Which of 10 crystals that contain phosphorus has a shear modulus of 132.55 GPa, within 0.90 GPa? We calculate the shear modulus for one candidate at a time, with PBEsol in the unnamed plane-wave code.

For each candidate, earlier calculations provide the formation energy. We list these values below.

```json
[
  {"candidate": "TaP", "structure": "WC type", "formation energy (eV/atom)": -1.028},
  {"candidate": "Al2Ga3SbP4", "structure": "R3m", "formation energy (eV/atom)": -0.367},
  {"candidate": "In3As2P", "structure": "Cmc2_1", "formation energy (eV/atom)": -0.189},
  {"candidate": "Si3P4", "structure": "P31c", "formation energy (eV/atom)": -0.023},
  {"candidate": "Al3GaInP5", "structure": "R3m", "formation energy (eV/atom)": -0.451},
  {"candidate": "In2AsP", "structure": "P-4m2", "formation energy (eV/atom)": 0.073},
  {"candidate": "In2CuPSe2", "structure": "I-4m2", "formation energy (eV/atom)": -0.336},
  {"candidate": "In7Sb2As4P", "structure": "R3m", "formation energy (eV/atom)": -0.132},
  {"candidate": "Al2AsP", "structure": "Pmn2_1", "formation energy (eV/atom)": -0.505},
  {"candidate": "AlGa5As3P3", "structure": "Pm", "formation energy (eV/atom)": -0.378}
]
```

Earlier results for crystals that contain phosphorus show that those with a higher formation energy mostly have a lower shear modulus. We use this to guide the choice.

We start with Al2Ga3SbP4. The result is 40.33 GPa.

Too low. TaP has a lower formation energy, -1.028 eV/atom. Its result is 133.16 GPa.

This is the crystal we are looking for, so the search ends.